Screening films with (110) faces for a chosen ionisation energy

Which of 17 films with (110) faces has an ionisation energy of 5.13 eV, within 0.10 eV? I calculated the ionisation energy with revTPSS in VASP, one candidate at a time. The structures used here were relaxed beforehand with PBE. I start from the band gaps obtained in earlier calculations, which the table below gives for each candidate.

```
candidate       crystal structure                     film  band gap (eV)
SiGe(110)             zinc blende          7.9 Å, H-capped          1.246
YScInN3(110)                 I4mm                    9.5 Å          0.780
HfC(110)              zinc blende                    3.6 Å          0.731
LiNO2(110)                   Imm2                   13.9 Å          2.330
BaSrCl2F2(110)               Imma                    8.6 Å          5.449
YSc2InN4(110)                   –  10 Å, In at the surface          0.404
InN(110)              zinc blende                    8.9 Å          0.456
AlAs(110)             zinc blende                   22.3 Å          1.011
TiPtSi(110)          half-Heusler                   10.4 Å          0.176
LiInTe2(110)                I-42d                   13.8 Å          1.800
YSc2GaN4(110)                   –  10 Å, Ga at the surface          0.292
BN(110)               zinc blende                    6.4 Å          2.284
MgSnP2(110)                 I-42d                    6.3 Å          0.698
MgCO3(110)                   Pnma                    9.4 Å          4.130
YSc2AlN4(110)                   –  10 Å, Al at the surface          0.436
PbSe(110)               rock salt                    4.4 Å          1.702
InP(110)              zinc blende                    6.3 Å          0.675
```

I relied on a trend seen in earlier results for films with (110) faces: where the band gap is larger, the ionisation energy is mostly higher as well.

A first run for LiNO2(110) gives 6.32 eV.

Since the result is too high, the next candidate has a smaller band gap. I chose InN(110) (0.456 eV), which gives 5.17 eV.

This crystal is the one I was looking for.